We calculate the band gap of 11 crystals that contain indium one after another, with HSE06 in VASP, until one lands within 0.100 eV of 1.801 eV. Structure relaxation precedes these calculations and uses r2SCAN.

Already known for each candidate is the mean atomic mass, listed here:

| candidate | structure | mean atomic mass (u) |
|---|---|---|
| Y3In2N5 | Immm | 57 |
| TaInSn2O6 | Fm-3m | 63 |
| V2In | I4/mmm | 72 |
| Ga3InSb4 | P-43m | 101 |
| In6Se7 | P2_1/m | 96 |
| Sc3Al2InN6 | Cm | 32 |
| YInN2 | C2/m | 58 |
| Sc2In2As3F3 | C2 | 60 |
| Rb2InAgF6 | Fm-3m | 51 |
| In2SbP | P3m1 | 96 |
| Al3GaIn2As6 | P3m1 | 69 |

For crystals that contain indium, earlier results link a higher mean atomic mass to a smaller band gap in most cases. The search uses this to pick candidates.

The first calculation treats Sc2In2As3F3 and yields 0.872 eV. Since the value is too low, we choose Rb2InAgF6, whose mean atomic mass is lower at 51 u. Its result is 3.635 eV. From a straight line through the last two points, the target falls at a mean atomic mass of about 57 u. We take Y3In2N5 (57 u), the nearest one left, and get 1.774 eV. This is the crystal sought. The search takes three runs in all.